**Adjusting share of K replaced by Cs to reach a specified volume per atom in K6ZnSe4 (P6_3mc)**

For K6ZnSe4 (P6_3mc), the share of K replaced by Cs is varied until the volume per atom comes to 35.7 Å³, within 0.5 Å³. The calculations use PET-OMat-S in UPET. The available settings are 0, 25, 50, 83.3 and 100 %, and runs at any other setting are not possible.

At 100 %, the result is 42.5 Å³. Because the first run sat at the edge of the range and its value was too high, the search can only move in one direction. 50 % is next and yields 37.8 Å³. A linear estimate from the last two runs puts the target near 28 %. The next run is at 25 %, the closest setting available, and gives 35.6 Å³. This matches the target within tolerance. Three runs in total.